# Memo: which of the crystals that contain zinc meets the wanted density

Out of 14 crystals that contain zinc, I want one whose density comes to 6.133 g/cm³ within 0.100 g/cm³. The calculations use PBE in the unnamed code, and I do them for one candidate at a time. I start from the mean atomic mass, which is available for all candidates:

| candidate | structure | mean atomic mass (u) |
|---|---|---|
| Zn2Ga | I4/mmm | 66.83 |
| Zn4Se3S | I-42m | 66.31 |
| ZnS3 | P-42_1m | 40.39 |
| MgZn4O | I4/mmm | 50.30 |
| Zn2Ga3Si3N8 | P1 | 33.52 |
| Zn5BeSe6 | P31m | 67.48 |
| ZnBe2N2 | I4/mmm | 22.28 |
| Zn3BeSe4 | P3m1 | 65.13 |
| ZnBe4Te | F-43m | 38.17 |
| ZnCd2TeO2 | P4/mmm | 74.97 |
| Zn2Tl2Ag | I4/mmm | 129.48 |
| Zn2GeN2 | P6/mmm | 46.28 |
| Mg5ZnO6 | P4/mmm | 23.57 |
| ZnBe3Te4 | I4/mmm | 75.35 |

My choice follows a trend from earlier results for crystals that contain zinc: a higher mean atomic mass mostly means a higher density.

First run: Zn2Tl2Ag, giving 9.071 g/cm³. The value lies above the target, which points to a lower mean atomic mass. The next candidate is ZnBe3Te4, with 75.35 u, and it yields 6.076 g/cm³. That matches the target of 6.133 g/cm³, and the search ends after two runs.